Finding the biaxial strain in the (0001) plane that gives Cs2O (R-3m) a chosen mean nearest-neighbour distance

Target: a mean nearest-neighbour distance of 2.8114 Å for Cs2O (R-3m), within 0.0020 Å. The setting to vary is the biaxial strain in the (0001) plane. All runs use AM05 in SIESTA 5.4.2. Only -1, 0, +1 and +2 % can be used. Other settings are not available for runs.

The opening run uses +1 %. It yields 2.8348 Å.

The value so far is too high. It is known that stretching a crystal usually moves its atoms apart. The next setting is therefore 0 %. It gives 2.8230 Å.

The last two runs define a straight line. It meets the target near -1.0 %. The run is made at -1 %, the nearest setting, and gives 2.8114 Å.

The target is met. The search ends here, after three runs.